### Screening crystals that contain sulfur by Debye temperature

Out of 16 crystals that contain sulfur, we look for one with a Debye temperature of 291.90 K, within 8.00 K, and compute the Debye temperature one candidate at a time with PBEsol in the unnamed plane-wave code.

The table below collects the volume per atom of each candidate, as earlier calculations give it.

| candidate | structure | volume per atom (Å³) |
|---|---|---|
| Sn3Se2S | Immm | 25.4 |
| Zn3CdSe2S2 | P3m1 | 22.1 |
| CdHgSeS | Pmm2 | 26.7 |
| Ge3SnS8 | C2 | 24.6 |
| GaPSe2S2 | C2 | 23.8 |
| BeCd3Se2S2 | Cmm2 | 23.2 |
| CuSiAsS | R3m | 18.7 |
| LiCdAgSiS4 | I-4 | 20.8 |
| Ge3SnSe2S6 | P1 | 25.5 |
| Cd6SeS5 | P31m | 25.2 |
| ScAgS2 | P-42_1m | 18.5 |
| Zn5Cd2Te6S | R3m | 28.3 |
| Mn2ZnS3 | Immm | 15.5 |
| MgCu2SiSe3S | Cm | 20.7 |
| MgCu2SiS4 | I-42m | 18.3 |
| MgCdSeS | P3m1 | 25.3 |

Among crystals that contain sulfur, a larger volume per atom mostly goes with a lower Debye temperature, judging by earlier results. That guides our choice here. We try CdHgSeS first and find 170.59 K. Too low. We move to a smaller volume per atom and take MgCu2SiSe3S, whose volume per atom is 20.7 Å³. It gives 289.93 K. That matches what we want, so this crystal is our answer.